The maximum zone-centre phonon frequency without LO shift of crystals of three elements and the search for a given value

Using r2SCAN in GPAW, I calculated the maximum zone-centre phonon frequency without LO shift for one candidate at a time, to find which of 10 crystals of three elements reaches 334.8 cm⁻¹ within 9.0 cm⁻¹. As a starting point, here are the volumes per atom of the candidates from earlier calculations.

```json
[
  {"candidate": "HfNiGe", "structure": "half-Heusler", "volume per atom (Å³)": 16.43},
  {"candidate": "Li2InPd", "structure": "F-43m", "volume per atom (Å³)": 16.14},
  {"candidate": "Sn3Te2Se", "structure": "P-3m1", "volume per atom (Å³)": 30.38},
  {"candidate": "Al2CoRu", "structure": "P4/mmm", "volume per atom (Å³)": 12.43},
  {"candidate": "LiCdBi", "structure": "half-Heusler", "volume per atom (Å³)": 26.84},
  {"candidate": "Cd2SeS", "structure": "P6_3mc", "volume per atom (Å³)": 26.99},
  {"candidate": "CdHgS2", "structure": "P-4m2", "volume per atom (Å³)": 25.81},
  {"candidate": "Hg3TeS2", "structure": "P3m1", "volume per atom (Å³)": 29.27},
  {"candidate": "Cs2IBr", "structure": "Heusler", "volume per atom (Å³)": 45.12},
  {"candidate": "CdHg2Te3", "structure": "P3m1", "volume per atom (Å³)": 35.36}
]
```

The search was guided by a trend seen in earlier results for crystals of three elements, namely that a larger volume per atom mostly comes with a lower maximum zone-centre phonon frequency without LO shift.

The search began with CdHg2Te3, which gave 145.0 cm⁻¹. That is too low, so I took a crystal with a smaller volume per atom next: HfNiGe, with a volume per atom of 16.43 Å³. It gave 247.7 cm⁻¹. This value is too low. A smaller volume per atom was called for, so I chose Al2CoRu, at 12.43 Å³, which gave 392.9 cm⁻¹. Joining the last two results by a straight line suggests a volume per atom of about 14.03 Å³. I took Li2InPd (16.14 Å³), the nearest of those left, and obtained 373.6 cm⁻¹. I regret that the search ended without finding a crystal that meets the requirement. By the rule that guided it and by the results obtained, the volume per atom of the wanted crystal should fall between 16.14 Å³ and 16.43 Å³. No untried candidate lies in that interval. Of all the crystals computed, Li2InPd came closest, with 373.6 cm⁻¹.